This entry searches 15 point defects in crystals that contain magnesium for one with a substitution energy of 11.08 eV, within 0.30 eV. Candidates are calculated one by one with HSE06 in the unnamed code.

Known change in volume per atom, taken from earlier calculations, per candidate:

| candidate | crystal structure | defect | change in volume (%) |
|---|---|---|---|
| Mg2SiO4 | P-3m1 | Bi-doped, cell of 42 atoms | 3.77 |
| Mg3Nb6O11 | P-3m1 | As-doped, cell of 40 atoms | 3.51 |
| Mg3Sc2Ru | P4/mmm | Li-doped, cell of 54 atoms | −0.20 |
| MgCu2GeTe4 | I-42m | Cd-doped, cell of 32 atoms | 2.79 |
| MgSiO3 | Pnma | As-doped, cell of 40 atoms | 6.40 |
| La2MgGeO6 | R-3 | Si-doped, cell of 40 atoms | −1.45 |
| Mg2Pt | I4/mcm | Mn-doped, cell of 24 atoms | −0.39 |
| MgCu2SiSe4 | Pmn2_1 | Ge-doped, cell of 32 atoms | 0.74 |
| Mg2Pd3Si | R-3m | Al-doped, cell of 24 atoms | 0.83 |
| MgTi2O5 | Cmcm | S-doped, cell of 48 atoms | 2.51 |
| MgWO4 | P2/c | Se-doped, cell of 24 atoms | 12.87 |
| MgTe | wurtzite | Ti-doped, cell of 48 atoms | 0.20 |
| BaMgAgGe2 | I-4m2 | Zn-doped, cell of 45 atoms | 0.27 |
| MgGeN2 | Pna2_1 | Sn-doped, cell of 32 atoms | 2.22 |
| BaMgF4 | Cmc2_1 | Cu-doped, cell of 24 atoms | 0.12 |

For point defects in crystals that contain magnesium, change in volume per atom and substitution energy mostly rise together: a larger change in volume per atom, a higher substitution energy. This guides which candidate comes next.

As-doped Mg3Nb6O11 is calculated first. It gives 6.24 eV. Too low, so the search moves to a larger change in volume per atom. As-doped MgSiO3 has 6.40 % and gives 11.20 eV. This crystal meets the target. Done.